# A wanted density among crystals that contain tantalum

The search covers 11 crystals that contain tantalum and looks for a density of 7.2 g/cm³ ± 0.3 g/cm³. Each candidate gets its own PBEsol calculation in GPAW 26.7.0.

The table gives the known mean atomic mass of each candidate.

```
candidate          mean atomic mass (u)
Ti3TaSi8 (Pmm2)                      46
TaVC (P3m1)                          81
Ta3Si3Ge5C (P3m1)                    84
TaBO4 (I4_1/amd)                     43
MgTiTa2O8 (P2)                       47
NaLiTa2S6 (R3)                       58
TaAs (NiAs type)                    128
Ta3Si5 (P4/mmm)                      85
Ta3V3GaGe (R3)                      105
Hf2TaNbSi4 (Pmmm)                    93
Sc2TaNbO8 (Cm)                       41
```

The choice follows a trend seen in earlier results for crystals that contain tantalum. Those with a higher mean atomic mass mostly have a higher density.

The search begins with NaLiTa2S6, whose density is 4.9 g/cm³. That is too low, so the next candidate has a higher mean atomic mass: Ta3Si3Ge5C, at 84 u. It gives 7.1 g/cm³. This crystal meets the target of 7.2 g/cm³. The search ends after two runs.